# Target formation energy in crystals of space group C2/m that contain oxygen

Candidates: 8 crystals of space group C2/m that contain oxygen. Target formation energy -1.4183 eV/atom ± 0.0600 eV/atom. One calculation per candidate, PBE+D3(BJ), the unnamed code. Known values of volume per atom from previous calculations, per candidate:

| candidate | volume per atom (Å³) |
|---|---|
| ZrHfSi2O8 | 12.5 |
| Ba2LaNbO6 | 16.1 |
| MgZnH4O4 | 8.1 |
| Ga4GeO8 | 11.1 |
| HfWSi2O8 | 12.3 |
| V2O5 | 11.8 |
| MgCdH4O4 | 9.0 |
| HfTaSi2O8 | 12.4 |

Earlier results for crystals of space group C2/m that contain oxygen show that a larger volume per atom mostly goes with a lower formation energy. This guides the choice of candidates here. The first candidate, HfTaSi2O8, gives -2.7578 eV/atom. To bring the result up, MgZnH4O4 is calculated next, with a smaller volume per atom of 8.1 Å³. It gives -1.4724 eV/atom. This is the crystal sought. Search closed.